The aim is to find the biaxial strain in the (001) plane that gives SrSnO3 (P4/mbm) a mean nearest-neighbour distance of 2.179 Å, within 0.001 Å. This is worked out with a series of calculations using rigid-ion Morse in LAMMPS. Runs are possible at -0.8, 0, +0.8 and +1.6 %, and at no other settings.

The first run, at 0 %, gives 2.173 Å. With the current value too low, we can use a simple physical fact. Stretching a crystal usually moves its atoms apart. Following this, the search moves to +1.6 % and obtains 2.185 Å. The last two runs, joined by a straight line, reach the target at roughly +0.80 %. So the next run is at +0.8 %, the nearest setting available, giving 2.179 Å. That is within the tolerance, so the search ends here after three runs.